This section determines, by PET-OMat-S calculations in UPET 0.3.1, the pressure that brings the volume per atom of TaNb5N6 (R32) to 10.796 Å³ with a tolerance of 0.010 Å³. The set of permitted settings is limited to 0, 3, 6 and 9 GPa, and any run must use one of these.

The search begins at 0 GPa, where the value is 11.082 Å³. The value so far is too high. Since pressure lowers the volume per atom, the next setting lies on the side this indicates, and 3 GPa gives 10.981 Å³. On a linear estimate from the two most recent runs, the target lies near 8.5 GPa. A run at 9 GPa, the nearest available setting, gives 10.793 Å³. The target is reached to within tolerance, and the search ends.